The question here is at which biaxial strain in the (0001) plane the in-plane stress of Li2AgAuSn2 (P-6m2) reaches -5.169 GPa, within 0.400 GPa. Calculations with LDA in GPAW are used to answer it. Calculations can be run only at the following settings: -2, -1, +1 and +2 %.

The search begins at +1 %. The result is 1.825 GPa. So far the result is too high. It is known that more stretching needs more tensile stress, and this points to -1 % as the next setting. That run gives -2.296 GPa.

A linear estimate from the last two runs puts the target at about -2.4 %. We run the nearest available setting, -2 %, and get -4.956 GPa. That result is close enough to -5.169 GPa, and the search stops.

For reference, all runs are collected in the following table in the order they were made.

```json
[
  {"strain (%)": 1, "in-plane stress (GPa)": 1.825},
  {"strain (%)": -1, "in-plane stress (GPa)": -2.296},
  {"strain (%)": -2, "in-plane stress (GPa)": -4.956}
]
```